We want to find the number of layers at which AuBr (P4_2/ncm) has a minimum direct gap of 1.78 eV, give or take 0.02 eV. To do so, we run calculations with revTPSS in VASP 6.6.1. Before these calculations, each structure was relaxed with another method, r2SCAN+D3(BJ). The calculations can only be carried out at a fixed set of settings, namely 1, 2, 3 and 4 layers.

Starting at 4 layers, the calculation returns 1.74 eV. The first run already used a setting at one end of the available range, and its result came out too low. That leaves only settings on one side to try, so the next run uses 3 layers. It gives 1.78 eV. With this, the target of 1.78 eV is met within the tolerance, and no further runs are needed.